### The band gap of ZrSnS4 (P2/m) as a function of number of layers

At which number of layers does the band gap of ZrSnS4 (P2/m) reach 0.64 eV, within 0.01 eV? I answer this question with calculations using r2SCAN+rVV10 in the unnamed code. Calculations are available only at the following settings: 1, 2, 3 and 5 layers.

The run at 2 layers, with which I began, gives 0.56 eV. This is too low. Since one run does not tell me in which direction to move, I made a second run at 3 layers, which gives 0.50 eV. Since the last change took the value further from the target, I went to the opposite side, to 1 layer, where the result is 0.64 eV. That is close enough to 0.64 eV, and the search is complete.